The task is to find the pressure at which GaInP2 (P3m1) has a lattice parameter a of 3.987 Å, to within 0.001 Å. The lattice parameter a is calculated with PET-OMat-S+D3(BJ) in UPET. Keep in mind that the crystal can be computed at 0, 0.5, 1 and 1.5 GPa only.

A first run is made at 0 GPa, and it gives 3.997 Å. The value so far is too high. Since pressure usually shortens the lattice parameters, the next setting to try is 0.5 GPa, which gives 3.987 Å. No more runs are needed, since this result is within the tolerance of the target.